Target volume per atom of Al2Ag2SeS3 (C2) via control of biaxial strain in the (001) plane

Objective: find the biaxial strain in the (001) plane at which the volume per atom of Al2Ag2SeS3 (C2) reaches 21.93 Å³ within 0.05 Å³. Each run is a PBEsol calculation in VASP. Runs are available only at the following settings: -3, -1.5, 0, +1.5 and +3 %.

Run 1, at +1.5 %: 21.70 Å³.

The current result is too low. It is known that stretching a crystal usually gives it more volume. Accordingly, +3 % is chosen next. Result: 21.93 Å³.

The search is terminated: the tolerance is satisfied after two runs.